Search among crystals of space group Imma for a given volume per atom

Search among 13 crystals of space group Imma for a volume per atom of 10.77 Å³, tolerance 0.70 Å³. Each candidate run separately with SevenNet-l3i5 in SevenNet. Mean atomic mass for all candidates, known beforehand:

```
candidate,mean atomic mass (u)
TiVC2,30.71
Cd2SnO4,58.22
Sn4Se3S,92.98
Al2CuS2O2,30.52
SrSnO3,50.87
K2Mg2SbAs,53.91
SrAg2,101.12
MgV2O4,27.17
MgGa2O4,32.54
Ca3SiO,32.86
BaSrCl2F2,55.64
ZrFeCo,68.67
Si2Ge,42.93
```

Earlier results on crystals of space group Imma: mean atomic mass and volume per atom mostly rise together. A higher mean atomic mass usually means a larger volume per atom. This guides which candidate to try.

Began with Ca3SiO, which gives 21.11 Å³. Too high. Next comes MgV2O4, whose mean atomic mass is lower at 27.17 u. Its result is 11.18 Å³. This is the one. We stop here.